Data for sheets that contain niobium: locating a given work function

Among 12 sheets that contain niobium, one with a work function of 5.53 eV is wanted, to within 0.03 eV. The work function is obtained for each candidate in turn with PBEsol, using GPAW. For each candidate, the mean nearest-neighbour distance is already known from previous calculations and is tabulated below.

\begin{tabular}{lr}
\hline
candidate & mean nearest-neighbour distance (Å) \\
\hline
Nb2WMoSe8 & 2.5369 \\
Nb3WSe4S4 & 2.4699 \\
NbW3O8 & 2.0219 \\
TaNbSe2O2 & 2.2484 \\
NbW3Te2Se4S2 & 2.5000 \\
NbCrS4 & 2.3603 \\
Nb2PdS6 & 2.3911 \\
NbW3Se4S4 & 2.4439 \\
NbSnSe2S2 & 2.5219 \\
NbMoS4 & 2.4101 \\
Nb2Te2SeS & 2.5657 \\
NbWS4 & 2.4108 \\
\hline
\end{tabular}

For sheets that contain niobium, previous results indicate that the mean nearest-neighbour distance and the work function tend to move in opposite directions, a larger mean nearest-neighbour distance mostly accompanying a smaller work function. The next candidate is chosen with this in mind.

Beginning with TaNbSe2O2, the result is 5.93 eV. Too high, so the search moves to a larger mean nearest-neighbour distance. NbCrS4, at 2.3603 Å, yields 5.58 eV. A straight line through the last two results puts the target at a mean nearest-neighbour distance of about 2.3763 Å. Of the candidates left, Nb2PdS6 comes closest (2.3911 Å), and it gives 5.68 eV. With Nb2PdS6 the result moves the wrong way, so the mean nearest-neighbour distance is only a rough guide. The search continues from here. Since the result exceeds the target, NbW3Se4S4 is chosen next for its larger mean nearest-neighbour distance of 2.4439 Å. Its value is 5.55 eV. This crystal matches the target within the tolerance and is the one sought.